Among 12 crystals that contain sulfur, the aim was to find one with a maximum zone-centre phonon frequency without LO shift of 157.9 cm⁻¹, within 20.0 cm⁻¹. Each candidate was calculated separately with PBE in the unnamed plane-wave code. Earlier calculations had given the mean nearest-neighbour distance for each candidate, as shown in the following table.

```
candidate,mean nearest-neighbour distance (Å)
GeBiSbS4 (I-4m2),2.7571
AlCuSeS (R3m),2.2860
Pb4TeSeS2 (R3m),3.0697
Cd3Hg3Se5S (P3m1),2.6684
InSbTeS2 (Imm2),2.5886
Na4Mg2CS2 (P4/mmm),2.6069
Be3CdTe2S2 (R3m),2.3231
WSO6 (P4/mmm),1.7831
MgZn4S5 (R3m),2.3651
Ge2TeS (P4/mmm),2.8831
Lu3InS4 (Pm-3m),2.7540
La4S3N2 (Pnnm),2.5761
```

Since earlier results for crystals that contain sulfur mostly paired a larger mean nearest-neighbour distance with a lower maximum zone-centre phonon frequency without LO shift, this was used to decide which candidate to try.

1. The first calculation was for Lu3InS4, and the result was 244.0 cm⁻¹.
2. This was too high, so a crystal with a larger mean nearest-neighbour distance was chosen next: Ge2TeS, whose mean nearest-neighbour distance was 2.8831 Å. It gave 106.1 cm⁻¹.
3. The last two results, joined by a straight line, pointed to a mean nearest-neighbour distance of about 2.8346 Å. The next candidate was therefore GeBiSbS4, with 2.7571 Å, and it gave 227.6 cm⁻¹.

The search was stopped because no untried candidate had a mean nearest-neighbour distance between 2.7571 Å and 2.8831 Å, which was the range where the results and the search rule placed the wanted crystal. The nearest value found was 106.1 cm⁻¹, for Ge2TeS.